For Ga4In4Se7S (P3m1), a density of 5.17 g/cm³ is wanted, with a tolerance of 0.01 g/cm³. The biaxial strain in the (0001) plane is changed from run to run, and the density is calculated each time with PBE+D3(BJ) in GPAW. Calculations can be run only at the following settings: -1.5, -0.75, 0, +0.75 and +1.5 %.

The first run is made at 0 %, and a value of 5.19 g/cm³ is obtained.

A value that is too high has been obtained. As stretching a crystal usually lowers its density, the next run is made at +0.75 %. This run yields 5.13 g/cm³.

The target of 5.17 g/cm³ lies between the results for the neighbouring settings 0 % and +0.75 %, but neither result is within the tolerance. No setting meets the target. The closest is 0 %, with 5.19 g/cm³. A straight line between the two results reaches the target at about +0.25 %.